### Longitudinal speed of sound of crystals with the rock-salt structure: search for a target value

Which of 11 crystals with the rock-salt structure has a longitudinal speed of sound of 5.13 km/s, within 0.20 km/s? The longitudinal speed of sound is calculated with PET-OMat-S in UPET 0.3.1, one candidate at a time. The table lists the known mean atomic mass of every candidate.

| candidate | mean atomic mass (u) |
|---|---|
| HfAs | 127 |
| MnTe | 91 |
| YBi | 149 |
| TiAs | 61 |
| NiS | 45 |
| NaH | 12 |
| NbC | 52 |
| ZrC | 52 |
| ScSb | 83 |
| TaP | 106 |
| AlS | 30 |

Among crystals with the rock-salt structure, a higher mean atomic mass has mostly gone with a lower longitudinal speed of sound in earlier results. The search uses this to pick the next candidate.

The search starts with YBi, which gives 3.33 km/s. With the value too low, the next candidate is TaP, with a lower mean atomic mass (106 u). It yields 5.05 km/s. The crystal matches the target of 5.13 km/s. The search ends after two runs.